This search aims to find the biaxial strain in the (0001) plane at which Al2GaInO6 (R3) attains a volume per atom of 10.112 Å³, to within 0.020 Å³, using SevenNet-0 calculations in SevenNet. Only the settings -1.5, -0.75, 0, +0.75 and +1.5 % were available for the calculations, and any answer must be drawn from them.

The first run, at -0.75 %, gives 10.026 Å³. The value so far was too low. Because stretching a crystal usually gives it more volume, the next run used +0.75 %, which gave 10.224 Å³. Following a linear estimate of about -0.10 % from the last two runs, we take the closest available setting, 0 %, which gives 10.124 Å³. That is close enough to the target of 10.112 Å³, and the search is complete after three runs.